Screening crystals of the WC type for a wanted volume per atom

This search covers 10 crystals of the WC type and looks for a volume per atom of 10.409 Å³ within 0.300 Å³, using SevenNet-0 as implemented in SevenNet 0.13.0 for one candidate after another. Each candidate's mean atomic mass is known in advance and given below.

```
candidate	mean atomic mass (u)
FePd	81
NbNi	76
HfSe	129
MoN	55
FeNi	57
NiRh	81
HfTe	153
NbAg	100
HfS	105
HfAl	103
```

To pick candidates we lean on earlier results for crystals of the WC type: those with a higher mean atomic mass mostly have a larger volume per atom.

For HfTe, the first candidate, the volume per atom is 23.419 Å³. To bring the value down we choose a lower mean atomic mass: MoN has 55 u and gives 10.261 Å³. The result lies within the tolerance, so this crystal is the one we wanted.